At which strain along [010] under uniaxial stress does the transverse strain of CoCuSiGe (Pm) reach -0.28 %, within 0.06 %? Calculations with MACE-MPA-0 in MACE 0.3.16 answer this. No setting other than -1.6, -0.8, +0.8 and +1.6 % can be run.

A first calculation at -1.6 % yields 0.62 %. With the value too high and given that a crystal that is stretched in one direction usually shrinks across it, the search continues at -0.8 %: 0.31 %. A straight line through the last two runs reaches the target near +0.72 %. The nearest available setting, +0.8 %, gives -0.30 %. The target, -0.28 %, is met within tolerance, and the search ends.